For 10 crystals of two elements, a density of 8.475 g/cm³ is sought, within 0.200 g/cm³. One candidate at a time is calculated, using SevenNet-l3i5 in SevenNet. For each candidate, the mean atomic mass is known in advance. The values are as follows.

```
candidate   structure  mean atomic mass (u)
TiSi2            Fddd                 34.68
GdNi5          P6/mmm                 75.12
GaP          wurtzite                 50.35
FeCo6            Cmcm                 58.49
Co5Pd           P-6m2                 66.85
Te5S3           Pm-3m                 91.77
In4Au          I4/mmm                131.25
WSi2           P6_222                 80.00
AlCu3          P4/mmm                 54.41
MnCo3      Cu3Au type                 57.93
```

It has been found for crystals of two elements that, where the mean atomic mass is higher, the density is mostly higher as well. This guides the search.

First, GaP is calculated. The result is 3.996 g/cm³. This is too low. So a crystal with a higher mean atomic mass is taken next: Te5S3, with 91.77 u. It gives 5.647 g/cm³. The value is too low. The next candidate, In4Au, has a higher mean atomic mass (131.25 u). For it, 8.579 g/cm³ is obtained. The target of 8.475 g/cm³ is met by this crystal. The search stops here.